## Choosing the uniaxial strain along z that gives KZnF3 (cubic perovskite) a target minimum direct gap

The task in this exercise is to find the uniaxial strain along z that brings the minimum direct gap of KZnF3 (cubic perovskite) to 5.18 eV, to within 0.01 eV, using PBE as implemented in the unnamed plane-wave code. Calculations are available only at the following settings: 0, +0.6, +1.2, +1.8, +2.4 and +3 %.

A first calculation at 0 % returns 5.22 eV. Here the first result is too high, and it came from an extreme setting. That leaves settings on one side only. Taking +1.2 % next, we obtain 5.13 eV. From a linear estimate based on the last two results, the target lies near +0.53 %. At +0.6 %, the closest setting, the result is 5.18 eV. This is within the tolerance, so the search ends.